For LaIn3 (Cu3Au type), the question is what strain along [110] under uniaxial stress gives a mean nearest-neighbour distance of 3.300 Å, within 0.001 Å. Runs at different settings were calculated in the unnamed plane-wave code with PBEsol. Calculations can only be carried out at the following settings: 0, +1.5, +3 and +4.5 %.

The first run, at 0 %, gives 3.327 Å. Since the first result was too high and it came from the setting at the very end of the range, the search had to move in the only direction left. This led to +1.5 %, which gave 3.318 Å.

A straight line through the last two runs reaches the target at about +4.5 %. The nearest setting available is +4.5 %, which gives 3.300 Å. The result is within the tolerance, so the search is complete after three runs.